**Finding the biaxial strain in the (001) plane that sets the mean nearest-neighbour distance of SiSn3C4 (P-43m)**

At which biaxial strain in the (001) plane does the mean nearest-neighbour distance of SiSn3C4 (P-43m) reach 2.020 Å, within 0.001 Å? Calculations with PBE+D3 in CP2K answer this. Runs are possible only at -1.6, -0.8, 0, +0.8 and +1.6 %.

First run: −0.8 %. Result: 2.027 Å.

The current value is too high. Physics tells us that stretching a crystal usually moves its atoms apart. This points to −1.6 %, which gives 2.020 Å.

The value lies within the tolerance, so we stop.